Searching among crystals of space group Pmn2_1 for a chosen mean nearest-neighbour distance

The task is to find, among 17 crystals of space group Pmn2_1, one with a mean nearest-neighbour distance of 2.63 Å, give or take 0.03 Å. Candidates are calculated one by one with PET-MAD-S 1.6 in UPET. The candidates and their known values of mean atomic mass are these:

| candidate | mean atomic mass (u) |
|---|---|
| Li2CdSnS4 | 46.66 |
| Hf2SiC | 99.27 |
| Zr2AlP | 60.10 |
| TiNbB2 | 40.60 |
| Al2NiPt | 76.93 |
| TaWCN | 97.70 |
| TaIrSi2 | 107.33 |
| NiPtSi2 | 77.49 |
| TaNbO5 | 50.55 |
| Ge3Sn | 84.15 |
| ZnAg2SnS4 | 66.01 |
| TiNbO4 | 34.13 |
| Li2AlCuN2 | 22.07 |
| Cu3AsS4 | 49.23 |
| HfPtGe2 | 129.71 |
| AuRuGe2 | 110.82 |
| Si3Sn | 50.74 |

The choice is guided by what earlier results show for crystals of space group Pmn2_1: those with a higher mean atomic mass mostly also have a larger mean nearest-neighbour distance.

The search opens with TiNbB2, and the result is 2.11 Å.

To bring the value up, the next choice has a higher mean atomic mass: TaIrSi2, at 107.33 u, giving 2.53 Å.

Joining the last two results with a straight line gives a mean atomic mass of about 123.22 u for the target, and among the remaining crystals HfPtGe2 (129.71 u) lies nearest. Its result is 2.63 Å.

That settles it: this is the crystal that meets the target of 2.63 Å.